The ionisation energy of films with (110) faces and the choice of a crystal

The search covers 11 films with (110) faces, with an ionisation energy of 5.8 eV, within 0.1 eV, as the aim. One candidate at a time is calculated with HSE06 in VASP. The calculations start from structures relaxed earlier with PBEsol. The table below lists the band gap of every candidate, taken from earlier calculations.

| candidate | crystal structure | film | band gap (eV) |
|---|---|---|---|
| Al3Sb2P(110) | – | 13 Å, P at the surface | 1.2 |
| HgSe(110) | zinc blende | 13.1 Å | 0.9 |
| MgGeAs2(110) | I-42d | 4.2 Å | 1.7 |
| SnSeS(110) | I4_1md | 7.9 Å | 1.5 |
| Cs2WBr2Cl4(110) | – | 7 Å, Br at the surface | 0.5 |
| GaCuSe2(110) | I-42d | 5.9 Å | 1.4 |
| InAlN2(110) | I-42d | 6.6 Å | 2.1 |
| PbCl2(110) | fluorite | 9.8 Å | 4.5 |
| InCuTe2(110) | I-42d | 4.4 Å | 1.7 |
| HgTe(110) | zinc blende | 13.8 Å | 0.9 |
| Na2Mg2SbAs(110) | Pmma | 9.0 Å | 1.5 |

Among films with (110) faces, a larger band gap has mostly come with a higher ionisation energy in earlier results, which guides the selection.

First, Cs2WBr2Cl4(110) is calculated, giving 4.8 eV.

This result is too low, so a crystal with a larger band gap is taken next: MgGeAs2(110), with a band gap of 1.7 eV. It gives 5.8 eV.

The crystal sought is thus found, its value meeting the target of 5.8 eV within the tolerance.